Crystals of space group I-4m2 with a chosen band gap

Which of these 9 crystals of space group I-4m2 has a band gap of 0.92 eV, within 0.03 eV? The band gap is calculated with PBE in VASP, one candidate at a time. All calculations start from structures that had already been relaxed with PBEsol. Below is the mean atomic mass of each candidate, known beforehand.

```
candidate	mean atomic mass (u)
Cd5TeSe2S2	91.17
HfCoNiSi2	70.46
In2BAs3	77.54
WMoGe	117.47
YSc2InN4	43.71
Ga2BAs3	62.50
Ti2CO2	27.95
TiCoNiSi2	44.33
Al2BAs3	48.26
```

The choice here is guided by earlier results for crystals of space group I-4m2, where a higher mean atomic mass has mostly come with a smaller band gap.

Starting with TiCoNiSi2, the calculation gives 0.00 eV. The value falls short, so the search turns to Ti2CO2, whose mean atomic mass is lower at 27.95 u. Its result is 0.91 eV. So this is the crystal in question, and the search stops after two runs.